Here the task is to pick, out of 13 crystals that contain tantalum, one whose formation energy is −1.12 eV/atom, within 0.07 eV/atom. Each candidate is run separately with r2SCAN in GPAW.

Here is the mean nearest-neighbour distance for each candidate, taken from earlier calculations:

| candidate | structure | mean nearest-neighbour distance (Å) |
|---|---|---|
| TaRu6W | P4/mmm | 2.704 |
| TaCu3Se4 | P-43m | 2.447 |
| Ta3Ge2PbC2 | Cmm2 | 2.254 |
| TiTa3C4 | Pm-3m | 2.217 |
| Ti3TaNbRu5 | Pm | 2.673 |
| TiTaC2 | P4/mmm | 2.196 |
| Ti2TaPd3Si3 | Amm2 | 2.501 |
| TiTaNb2Co8 | R3m | 2.457 |
| Ta2O5 | Pmm2 | 1.933 |
| LuTaN2 | P6_3/mmc | 2.251 |
| Ti2TaPd3SiGe2 | Pm | 2.519 |
| Ta3NbW2C6 | P-62m | 2.227 |
| TaNbC | P-3m1 | 2.193 |

For crystals that contain tantalum, earlier results suggest that a larger mean nearest-neighbour distance usually comes with a higher formation energy, so the choice follows that trend. I began with Ta3Ge2PbC2 and got a formation energy of 0.42 eV/atom. With the last result too high, Ta2O5 follows (mean nearest-neighbour distance 1.933 Å, which is smaller), and it gives −3.04 eV/atom. Based on a straight line through the previous two results, a mean nearest-neighbour distance of about 2.111 Å should do it. That makes TaNbC (2.193 Å) the best choice left, and it gives −0.68 eV/atom. After three runs, I have to report no hit. The guiding rule, together with what the runs gave, puts the mean nearest-neighbour distance of the wanted crystal between 1.933 Å and 2.193 Å, with −1.12 eV/atom as the aim. No candidate left untried falls there. Nearest was TaNbC, with −0.68 eV/atom.